Using PBEsol in VASP, I searched for the pressure at which SrTiO3 (Amm2) has a maximum zone-centre phonon frequency without LO shift of 569.8 cm⁻¹, within 1.0 cm⁻¹. Only the settings 0, 1.5, 3, 4.5 and 6 GPa are open to calculation here.

A first calculation at 0 GPa gives 543.5 cm⁻¹. The first run was at an extreme setting and gave a value that was too low. Only settings on one side of it remain, so I continued with 1.5 GPa, which gives 545.3 cm⁻¹.

The last step went the right way but not far enough, so I ran 3 GPa, further on. It gives 552.6 cm⁻¹. Drawing a straight line through the last two points puts the target at about 6.5 GPa. At 6 GPa, the closest available setting, the result is 569.9 cm⁻¹. This is within the tolerance, so I ended the search here.